Progress report: searching crystals of space group P3m1 that contain selenium for a chosen effective hole mass

The question is which of 9 crystals of space group P3m1 that contain selenium has an effective hole mass of 0.29 mₑ, within 0.02 mₑ. We calculate the effective hole mass with mBJ in VASP 6.6.1, one candidate at a time. We did not relax the structures with the same method. They had been relaxed with PBEsol before these calculations.

Previous calculations supply the band gap of each candidate. They are summarised in the following table.

\begin{tabular}{lr}
\hline
candidate & band gap (eV) \\
\hline
ZnCd3Se2S2 & 2.12 \\
CdPbSeS & 1.93 \\
ZnBe3Se2S2 & 4.14 \\
MgBeSe2 & 3.82 \\
MgHgSe2 & 1.19 \\
MgZn2TeSe2 & 2.09 \\
Mg4TeSeS2 & 2.67 \\
ZnSnTeSe & 0.99 \\
Zn2HgTeSe2 & 1.12 \\
\hline
\end{tabular}

Earlier results for crystals of space group P3m1 that contain selenium show that those with a larger band gap mostly have a larger effective hole mass. We use this to guide the choice of candidates.

1. The search begins with MgBeSe2, with an effective hole mass of 0.71 mₑ.
2. Since the value is too high, we picked Zn2HgTeSe2, which has a smaller band gap of 1.12 eV. The result is 0.28 mₑ.

That matches the target of 0.29 mₑ within the tolerance, and the search ends after two runs.